# Which share of Mg replaced by Cd gives MgZnS2 (P3m1) the mean nearest-neighbour distance we want?

Using MACE-MPA-0 in MACE, I look for the share of Mg replaced by Cd at which the mean nearest-neighbour distance of MgZnS2 (P3m1) equals 2.4098 Å, within 0.0010 Å. You can choose among 0, 33.3, 66.7 and 100 %, since these are the settings at which runs can be done.

At 66.7 %, the first result is 2.4021 Å. This is too low, and one run does not tell me which way to go. So I make a second run at 100 %, which gives 2.4104 Å. The result lies within the tolerance, so I am done after two runs. Exactly 2.4098 Å would lie at about 97.6 %, interpolating between the runs.